### Picking one of the crystals of two elements by its band gap

The goal is a band gap of 0.230 eV, within 0.030 eV. The candidates are 9 crystals of two elements. We compute them one by one using PW91 in FLEUR. The structures were relaxed beforehand. That was done with PBE+D3(BJ).

Each candidate comes with a known mean atomic mass. The table shows these values.

| candidate | mean atomic mass (u) |
|---|---|
| TaSe2 (P6_3/mmc) | 113.0 |
| WSe2 (P6_3/mmc) | 113.9 |
| CdCl2 (R-3m) | 61.1 |
| Bi2Se3 (R-3m) | 131.0 |
| PtTe2 (CdI2 type) | 150.1 |
| PtTe (R-3m) | 161.3 |
| NbSe2 (P6_3/mmc) | 83.6 |
| HfSe2 (CdI2 type) | 112.1 |
| Sb2S3 (R-3m) | 67.9 |

We can lean on earlier results for crystals of two elements. In those, the band gap is mostly smaller where the mean atomic mass is higher. So we pick candidates with that in mind.

1. Take TaSe2 first. It gives 0.000 eV.
2. That is too low. So we want a crystal whose mean atomic mass is lower. We take HfSe2, with a mean atomic mass of 112.1 u. It gives 0.231 eV.

That result falls inside the tolerance. The search ends here with this crystal, after two runs.